The aim is to find the pressure at which GaAl3N4 (P3m1) has a mean nearest-neighbour distance of 1.9040 Å to within 0.0008 Å. Each run is a CHGNet 0.3.0 calculation in the chgnet package. Runs are restricted to 0, 1.5, 3 and 4.5 GPa, with no intermediate settings possible.

The search begins at 0 GPa, with a result of 1.9055 Å.

The search moves to 1.5 GPa, because the value is too high and pressure usually brings the atoms closer together. The result there is 1.9016 Å. Between the neighbouring settings 0 GPa and 1.5 GPa, the result crosses 1.9040 Å, but neither setting lands within the tolerance. The nearest result is 1.9055 Å, at 0 GPa. Interpolating linearly between the two gives about 0.6 GPa for the target.